Pressure and the band gap of RuO4 (C2/c)

We search for the pressure that brings the band gap of RuO4 (C2/c) to 2.798 eV within 0.010 eV, using SCAN in VASP. The crystal structures come from an earlier relaxation with HSE06+D3. The available runs cover 0, 1, 2 and 3 GPa and no settings in between.

The search begins at 0 GPa, which gives 2.885 eV.
The search opens at the extreme end of the range, and the result there is too high. That leaves settings on one side only. We run 2 GPa next and obtain 2.733 eV.
From the last two runs, a linear estimate gives about 1.1 GPa. The closest setting is 1 GPa, and it gives 2.797 eV.
This is close enough to 2.798 eV to meet the tolerance, so no further runs follow.